### Using the shear strain between [100] and [001] to bring the mean nearest-neighbour distance of Ta2NbSi6 (C222) to a wanted value

Suppose we need Ta2NbSi6 (C222) with a mean nearest-neighbour distance of 2.5607 Å, within 0.0010 Å. Which shear strain between [100] and [001] achieves this? Calculations with PET-OMAD-S in UPET 0.3.1 will tell. Calculations are available only at the following settings: 0, +2.25, +4.5 and +6.75 %.

At 0 %, the first result is 2.5655 Å. Here the first result is too high, and it came from an extreme setting. That leaves settings on one side only. Taking +4.5 % next, we obtain 2.5527 Å. Drawing a straight line through the last two points gives an estimate of about +1.7 %. We run the nearest setting, +2.25 %, and get 2.5604 Å. Here the result meets the target within the tolerance, and the search is complete after three runs.

Each run described so far appears in the following table, in order of execution.

```
strain (%)  mean nearest-neighbour distance (Å)
0                                        2.5655
4.5                                      2.5527
2.25                                     2.5604
```